Target: minimum direct gap of 2.956 eV, tolerance 0.100 eV. Candidates: 14 crystals that contain tin. Method: HSE03. Program: VASP. Calculations are made one candidate at a time. The geometries are those obtained from an earlier relaxation with PBEsol. For guidance, the previously known mean atomic mass of each candidate is listed.

```
candidate,structure,mean atomic mass (u)
SnSiO4,Cmmm,35
SnO2,P3_221,50
Ge2SnTe2Se,Cm,100
ZrSnS4,I-4,56
TiSnPb2O6,I4mm,68
Si4GeSn,Imm2,51
CdSnPbSe3,P3m1,113
SnO2,P4_2/nmc,50
GeSnO4,Pnc2,43
K2SnAs2S6,P-3,49
TiSn2Pb3O9,Pm,70
TiSnO4,P-3m1,38
SnPb6Se7,R-3,137
Sn3N4,P6_3/m,59
```

Earlier results for crystals that contain tin show that those with a higher mean atomic mass mostly have a smaller minimum direct gap. This guides the choice of candidates. Candidate 1: CdSnPbSe3. Calculated minimum direct gap: 0.506 eV. Since the value falls short of the target, the search moves to a lower mean atomic mass. ZrSnS4, at 56 u, gives 2.353 eV. Joining the last two results by a straight line gives a mean atomic mass of about 37 u for the target. The closest candidate left is TiSnO4, at 38 u, which yields 3.862 eV. Assuming a linear relation between the last two points gives 49 u. The remaining candidate closest to this in mean atomic mass is K2SnAs2S6 (49 u). Its value is 2.304 eV. From a linear estimate, the target corresponds to a mean atomic mass near 44 u. GeSnO4, with 43 u, is the nearest remaining choice and gives 2.986 eV. This is the crystal that was looked for. No further candidates are examined.